# Selecting from crystals of space group Imm2 by maximum zone-centre phonon frequency without LO shift

One candidate at a time, the maximum zone-centre phonon frequency without LO shift of 12 crystals of space group Imm2 is calculated with PET-MAD-S 1.6 in UPET until one lies within 20.0 cm⁻¹ of 289.1 cm⁻¹. The table below lists the mean nearest-neighbour distance for each candidate, taken from earlier calculations.

| candidate | mean nearest-neighbour distance (Å) |
|---|---|
| Al2Ga2InP5 | 2.39 |
| RbLiGe2 | 2.70 |
| B3As2P | 2.00 |
| AlCu2Ag | 2.62 |
| Si4GePb | 2.44 |
| Al2Ga2InAs5 | 2.48 |
| Al2B3As2P3 | 2.11 |
| Al6BAs6P | 2.38 |
| GaB2P3 | 2.03 |
| Al2Ga2InN5 | 1.95 |
| CaSi6N8 | 1.76 |
| CdHg4Se4S | 2.63 |

Earlier results for crystals of space group Imm2 show that those with a larger mean nearest-neighbour distance mostly have a lower maximum zone-centre phonon frequency without LO shift, and this guides the choice. Starting with CdHg4Se4S, the calculation gives 235.4 cm⁻¹. This is too low, so a crystal with a smaller mean nearest-neighbour distance is next: AlCu2Ag, with 2.62 Å. It gives 294.6 cm⁻¹. Here the search stops, since this crystal meets the target within the tolerance.